This search asks which biaxial strain in the (001) plane gives TiTaVC3 (I4mm) a strain normal to the plane of -0.437 %, to within 0.060 %. Each step is a PBEsol calculation in VASP 6.6.1. Only the settings -1.6, -0.8, +0.8 and +1.6 % are available for calculation.

A first calculation at +1.6 % yields -0.604 %.

The current value is too low. It is known that a crystal that is stretched in a plane usually gets thinner across it, so the search shifts to +0.8 % and finds -0.305 %. No setting meets the target. The neighbours +0.8 % and +1.6 % bracket -0.437 %, but both miss it by more than the tolerance allows. Of the two, +0.8 % comes closest with -0.305 %, and a straight line between them crosses the target near +1.15 %.